Among 9 films that contain cadmium, we want one with a band gap of 3.27 eV, give or take 0.09 eV. The calculations use PBEsol in VASP 6.6.1 and treat one candidate per run. The table below lists the mean nearest-neighbour distance of every candidate, as known from earlier calculations.

```json
[
  {"candidate": "CdHg2Pd(111)", "crystal structure": "–", "film": "7 Å, Hg at the surface", "mean nearest-neighbour distance (Å)": 2.8536},
  {"candidate": "CdSe2O5(001)", "crystal structure": "C2/c", "film": "5.2 Å", "mean nearest-neighbour distance (Å)": 1.7696},
  {"candidate": "Cd2AsCl(11-20)", "crystal structure": "P3m1", "film": "4.4 Å", "mean nearest-neighbour distance (Å)": 2.5257},
  {"candidate": "BaCd2Sb2(10-11)", "crystal structure": "–", "film": "7 Å, Ba at the surface", "mean nearest-neighbour distance (Å)": 2.9200},
  {"candidate": "Cd3Hg3TeSe2S3(10-10)", "crystal structure": "P31m", "film": "6.4 Å", "mean nearest-neighbour distance (Å)": 2.5163},
  {"candidate": "MnCdTe2(11-20)", "crystal structure": "P3m1", "film": "6.8 Å", "mean nearest-neighbour distance (Å)": 2.6862},
  {"candidate": "Cd3Ni2O5(110)", "crystal structure": "–", "film": "9 Å, Ni at the surface", "mean nearest-neighbour distance (Å)": 1.9878},
  {"candidate": "CdSe(110)", "crystal structure": "zinc blende", "film": "12.9 Å", "mean nearest-neighbour distance (Å)": 2.6002},
  {"candidate": "MgCdSeS(11-20)", "crystal structure": "R3m", "film": "6.2 Å", "mean nearest-neighbour distance (Å)": 2.4594}
]
```

For films that contain cadmium, earlier results suggest that the band gap is mostly smaller when the mean nearest-neighbour distance is larger. The choice of candidates follows this trend. The first candidate is Cd3Hg3TeSe2S3(10-10), and its band gap comes out as 1.48 eV. That is too low, so the next candidate has a smaller mean nearest-neighbour distance: Cd3Ni2O5(110), with 1.9878 Å. It gives 0.00 eV. The result for Cd3Ni2O5(110) does not follow the rule of thumb and moves away from the target. We keep in mind that the mean nearest-neighbour distance is not the only factor and go on. Since the value is too low, we pick CdSe2O5(001), whose mean nearest-neighbour distance is smaller at 1.7696 Å. The calculation gives 3.29 eV. This is the crystal the search was looking for.